Calculations with PBE+D3(BJ) in GPAW determine at which biaxial strain in the (001) plane the mean nearest-neighbour distance of PtBi2 (I4/mmm) reaches 2.9634 Å, to within 0.0008 Å. Calculations are available only at -1, 0, +1 and +2 %.

The first run, at 0 %, gives 2.9683 Å. So far the result is too high. Because stretching a crystal usually moves its atoms apart, the search moves to -1 %. The result there is 2.9636 Å. This is within the tolerance, so the search ends.